### Target volume per atom in crystals of space group P2/m that contain hydrogen

The task is to identify which of 8 crystals of space group P2/m that contain hydrogen has a volume per atom within 0.5 Å³ of 18.6 Å³, calculating the volume per atom with PBE in VASP for one candidate at a time.

Known values of mean atomic mass for all candidates:

```
candidate,mean atomic mass (u)
H,1
ZrH4,19
Be16H,9
SnH2,40
In8H,102
Ca2H5,12
SnH,60
MgH2,9
```

The search draws on a trend seen earlier for crystals of space group P2/m that contain hydrogen: a higher mean atomic mass mostly comes with a larger volume per atom. For H, the first candidate, the volume per atom comes out at 6.6 Å³. Below target, so the search moves to SnH, with a higher mean atomic mass (60 u), and obtains 18.6 Å³. This crystal fits the requirement within the tolerance, which completes the search after two runs.